A survey of crystals that contain iron for a prescribed net spin moment per atom

The search covers 12 crystals that contain iron, of which one with a net spin moment per atom of 0.448 μB, to within 0.070 μB, is required. Each candidate is calculated individually with rSCAN in VASP. Relaxation of the crystal structures was carried out in advance with PBE.

For each candidate, the density of states near the Fermi level has been determined in earlier calculations. These values are collected below.

| candidate | structure | DOS within 0.2 eV of the Fermi level (states/eV per atom) |
|---|---|---|
| Fe3Co2Pt | Cmmm | 0.691 |
| ZnFeNiSn | P4mm | 0.528 |
| FeCoPt2 | Cmmm | 0.639 |
| Li2FeTe2 | P-4m2 | 0.229 |
| TaFePb2O6 | Pmm2 | 0.083 |
| FeCoNi2 | Cmmm | 0.627 |
| Fe3Co2Pd | Cmmm | 0.764 |
| FeCoPd2 | Cmmm | 0.694 |
| MnFeCo2Ni4 | Pmm2 | 0.658 |
| MnFeCo3Ni3 | P4mm | 0.689 |
| FeNi2Pt | P4mm | 1.040 |
| NbFePb2O6 | Amm2 | 0.087 |

Among crystals that contain iron, a higher density of states near the Fermi level has in earlier results mostly gone together with a larger net spin moment per atom. The search draws on this tendency.

The search begins with FeCoPd2, whose net spin moment per atom is calculated to be 1.480 μB.

Since the value exceeds the target, the next candidate should have a lower density of states near the Fermi level. The choice falls on Li2FeTe2 (0.229 states/eV per atom), which gives 0.800 μB.

The result lies above the target. A candidate with a lower density of states near the Fermi level is therefore selected, namely TaFePb2O6, at 0.083 states/eV per atom, and its calculation yields 0.485 μB.

With this value, the crystal meets the target of 0.448 μB and the search is complete after three runs.